Search for a target band gap among crystals that contain strontium

Which of 11 crystals that contain strontium has a band gap of 4.086 eV, to within 0.100 eV? The band gap is obtained candidate by candidate from PBEsol calculations in FLEUR. The geometries used here come from an earlier relaxation with r2SCAN. For each candidate, the mean atomic mass is available in advance:

| candidate | structure | mean atomic mass (u) |
|---|---|---|
| Sr2HfFeO6 | Fm-3m | 50.6 |
| NaSrP | half-Heusler | 47.2 |
| Sr2Ca2As2O | I4/mmm | 60.2 |
| SrSnO3 | cubic perovskite | 50.9 |
| NaSrSb | half-Heusler | 77.5 |
| Sr4CaO5 | I4/m | 47.1 |
| SrPd2O6 | P-31m | 44.1 |
| SrCaO2 | P-3m1 | 39.9 |
| SrO2 | Cmcm | 39.9 |
| Sr2SiO4 | I4/mmm | 38.2 |
| Sr2ZrTiO6 | Fm-3m | 41.0 |

For crystals that contain strontium, previous results show a smaller band gap in most cases where the mean atomic mass is higher. This relation directs the search.

The first candidate is SrO2, with a band gap of 2.512 eV. A result below the target calls for a crystal with a lower mean atomic mass. The next candidate, Sr2SiO4 (38.2 u), gives 4.064 eV. With its result inside the tolerance, this crystal is the one sought, and no further candidates are examined.